The shortest interatomic distance of BaTiO3 (cubic perovskite) depends on the pressure. We seek the setting that gives 1.953 Å, within 0.002 Å, using calculations with PBEsol in the unnamed code. Runs may be carried out at -2, -1, 0, 0.3, 0.7, 3, 5, 7.5 and 10 GPa, and at no other settings.

We begin at 7.5 GPa, which yields 1.960 Å. We know from physics that pressure usually brings the atoms closer together. With the present value too high, the appropriate next setting is 10 GPa, and the calculation there gives 1.952 Å. This lies within the tolerance of the target, and the search ends here after two runs. By interpolation between the runs, a value of precisely 1.953 Å would be expected at about 9.687 GPa.